The aim is to find the pressure at which the density of Si4Sn3C (Pm) reaches 4.67 g/cm³, within 0.01 g/cm³. This is determined by calculations with r2SCAN+rVV10 in VASP. Results may be obtained at 0, 0.5, 1 and 2 GPa, but not at intermediate or other settings.

The initial run is made at 0.5 GPa and gives 4.60 g/cm³. At this stage the result was too low. It is known that pressure raises the density. Accordingly, the search moved to 2 GPa, where the calculated value was 4.67 g/cm³. As this is within the tolerance of the target value, no further runs were made. The search required two runs.